On the isotropic strain needed for a given band gap in CsPbBr3 (cubic perovskite)

Calculations with PBE in the unnamed plane-wave code are used to find at which isotropic strain the band gap of CsPbBr3 (cubic perovskite) comes to 1.50 eV, within 0.07 eV. Runs could be performed at -3.49, -0.92, -0.83, 0 and +3.38 % and at no other settings.

A first calculation at -0.83 % gives 1.69 eV. This is too high, and one run does not show which way to go, so a second run is made at -0.92 %. It gives 1.68 eV. The last two runs, joined by a straight line, point to about -2.540 %. The closest available setting, -3.49 %, gives 1.35 eV. The search therefore ends without a match. Its closest result is 1.35 eV, obtained with -3.49 %. The target of 1.50 eV lies between the results for -3.49 % and -0.92 %, and a straight line through them would reach it at roughly -2.322 %.